This search looks for the biaxial strain in the (100) plane that gives HfNb2VN4 (P2/m) a volume per atom of 9.93 Å³. The tolerance is 0.01 Å³. Each run uses LDA in VASP. Settings are fixed in advance. They are -1.6, -0.8, 0, +0.8 and +1.6 %, and runs are possible at these only.

At -0.8 %, the first calculation gives 10.01 Å³. So far the result is too high. Since stretching a crystal usually gives it more volume, the search moves to -1.6 %. That run gives 9.94 Å³. This is within the tolerance. The search ends.